We want to find the thickness of a film with (11-20) faces at which ZnS (P6_3mc) has a minimum direct gap of 2.585 eV, give or take 0.020 eV. The runs use LDA in CP2K. Structural relaxation was done beforehand with PBEsol. For this question the available settings are 3.8, 5.7, 7.6 and 9.5 Å. Intermediate values cannot be run.

Our starting point is 3.8 Å, which gives 3.081 eV. Because the first run already sat at the end of the range and came out too high, every remaining setting lies on one side of it. We therefore continued with 7.6 Å and obtained 2.588 eV. With this result inside the tolerance, the search is complete. It took two runs in total.